**A screen of crystals that contain arsenic by volume per atom**

The target is a volume per atom of 27.919 Å³, within 0.300 Å³. There are 13 crystals that contain arsenic to choose from. Candidates are calculated one by one, using PET-MAD-S 1.6 in UPET.

Each candidate comes with a known mean atomic mass. The values are listed here.

| candidate | structure | mean atomic mass (u) |
|---|---|---|
| AlGaIn2SbAs3 | Amm2 | 84.1 |
| CsSnAs | P6_3mc | 108.8 |
| CdSiAs2 | P3m1 | 72.6 |
| Ga3SbAs2 | P2/m | 80.1 |
| Al2In3SbAs4 | Cm | 82.0 |
| GaIn2Sb2As | C2/m | 103.0 |
| Al2GaAsP2 | P3m1 | 43.4 |
| YSc2InAs4 | I4/mmm | 74.2 |
| AlGaAsP | I2_12_12_1 | 50.7 |
| Tl2Ag2AsCl | Pmn2_1 | 122.5 |
| Al4Sb2AsP | Pmm2 | 57.2 |
| Ga7Sb5As2 | R3m | 89.1 |
| FeAs2 | Pnnm | 68.6 |

Earlier results cover crystals that contain arsenic. In them, the volume per atom is mostly larger where the mean atomic mass is higher. This helps decide which candidate to try.

The search begins with Ga7Sb5As2. The volume per atom is 27.154 Å³. The value falls short. So the search moves to a higher mean atomic mass. Next is GaIn2Sb2As, with 103.0 u. It yields 24.874 Å³. Against the rule of thumb, GaIn2Sb2As moved the result away from the target. The mean atomic mass is not the only factor. The search continues. We are below the target, so we move to Tl2Ag2AsCl, with a higher mean atomic mass of 122.5 u. Its result is 27.965 Å³. That is close enough to 27.919 Å³. So this crystal is the answer. It took three runs.